We want the density of ReMo3S8 (Imm2) to equal 5.953 g/cm³, within 0.020 g/cm³. The setting we vary is the biaxial strain in the (001) plane. Each run is an LDA calculation in SIESTA 5.4.2. Keep in mind that only a few settings are available. They are -1, 0, +1 and +2 %.

Our starting point is 0 %. There the calculation gives 6.045 g/cm³. The current value is too high. Here the physics helps, since stretching a crystal usually lowers its density. The next setting is therefore +2 %. It gives 5.845 g/cm³. A straight line through the two latest points crosses the target at roughly +0.9 %. So we go to +1 %, the nearest setting. This gives 5.944 g/cm³. This value lies within the tolerance. The search ends after three runs.